Looking for the biaxial strain in the (001) plane that gives WMo2 (Fmmm) an in-plane stress of 5.31 GPa (within 0.60 GPa). Using PBE in VASP 6.6.1. We can compute at -1.5, -0.75, +0.75 and +1.5 % and at no other settings.

First calculation at +0.75 % gives 3.33 GPa.

So far the value is too low. We know that more stretching needs more tensile stress. That points to +1.5 %, which gives 6.43 GPa.

No setting meets the target. The target of 5.31 GPa lies between the results for +0.75 % and +1.5 %. Neither result is within the tolerance. The closest is +1.5 %, with 6.43 GPa. A straight line between the two results reaches 5.31 GPa at about +1.23 %.